LDA calculations in CP2K 2026.2 are run on 10 crystals that contain aluminium, one at a time, until one shows a volume per atom of 28.84 Å³ within 0.60 Å³.

The candidates and their known mean atomic masses:

| candidate | mean atomic mass (u) |
|---|---|
| ScAlGa4In2As8 (Pm) | 73.74 |
| Sc3AlN4 (Cmmm) | 27.23 |
| Al10CoMo (R-3) | 35.39 |
| Al5InP6 (C222) | 36.30 |
| Al2AsP (P4/mmm) | 39.96 |
| Al2GeC (P6_3/mmc) | 34.65 |
| AlGa5As6 (Pm) | 68.76 |
| AlInAs2 (P-4m2) | 72.91 |
| AlIn4Sb3P2 (R3m) | 91.35 |
| GaAlN2 (Pca2_1) | 31.18 |

Earlier calculations on crystals that contain aluminium show mean atomic masses and volumes per atom rising mostly together: a higher mean atomic mass tends to come with a larger volume per atom. The search relies on this.

For Al2AsP, the first candidate, the calculated volume per atom is 16.70 Å³.

This is too low, so the next candidate has a higher mean atomic mass: ScAlGa4In2As8, at 73.74 u. It gives 24.18 Å³.

The result lies below the target. A crystal with a higher mean atomic mass comes next, AlIn4Sb3P2 (91.35 u), and gives 29.00 Å³.

This crystal is the one that was looked for, so the search ends after three runs.